# Candidates among crystals that contain sulfur with a prescribed effective electron mass

Among 9 crystals that contain sulfur, a crystal with an effective electron mass of 0.177 mₑ, within 0.020 mₑ, is sought. Calculations with r2SCAN+rVV10 in VASP are carried out for one candidate after another. The crystal structures had been relaxed with PBE before these calculations.

The band gap of each candidate, known from earlier calculations, is listed in the following table.

```
candidate  structure  band gap (eV)
CsLiH4SO5         Cm            4.8
SrScCuS3        Cmcm            1.2
LuAlGa2S6         R3            1.4
AlInS3      P6_3/mmc            1.5
SiSn3S8           C2            2.0
Mg3TeSeS        P3m1            1.9
Cd2TeS            Cm            0.8
HgPbS2          R-3m            0.3
NaMn2InS4      I-42m            2.3
```

For crystals that contain sulfur, earlier results indicate that the band gap and the effective electron mass mostly rise together. Candidates were therefore chosen on this basis.

For the first candidate, Mg3TeSeS, a value of 0.234 mₑ is found. With the result too high, AlInS3 is taken next, as its band gap of 1.5 eV is smaller. It gives 0.168 mₑ. The target 0.177 mₑ is thereby met, so this crystal was taken as the one looked for.